Objective: find the biaxial strain in the (001) plane at which the electronic permittivity of V2MoO8 (Cmm2) reaches 5.42, within 0.04. Method: r2SCAN calculations in the unnamed code. The set of permitted settings is -2, -1, 0, +1 and +2 %. Runs outside this set are not possible.

At 0 %, the first result is 5.65. The value is too high, and the direction of change is not yet known. A second run at −2 % gives 5.19.

A straight line through the last two runs reaches the target at about −1.0 %. The nearest available setting is −1 %, which gives 5.42. The target of 5.42 is met within tolerance, and the search stops here.